### Finding the biaxial strain in its plane at which TaMoSe4 (single layer) reaches a target density of states near the Fermi level

The task is to find the biaxial strain in its plane at which TaMoSe4 (single layer) has a density of states near the Fermi level of 0.643 states/eV per atom, to within 0.006 states/eV per atom. Calculations with PBE, performed in SIESTA, provide the answer. Before the present calculations, all structures were relaxed with PBEsol. The setup permits calculations at -2.4, -1.2, 0, +1.2 and +2.4 %, and no other values can be chosen.

Starting at 0 %, the value comes out as 0.581 states/eV per atom. Too low so far. To find out which way the value moves, we try -1.2 % and obtain 0.607 states/eV per atom. From the last two runs, a linear estimate gives about -2.9 %. The next run is made at -2.4 %, the setting closest to it, with the result 0.641 states/eV per atom. Since this is within the tolerance, the search is complete.

The table below lists all runs described above, in the order in which they were carried out.

```
strain (%)	DOS within 0.2 eV of the Fermi level (states/eV per atom)
0	0.581
-1.2	0.607
-2.4	0.641
```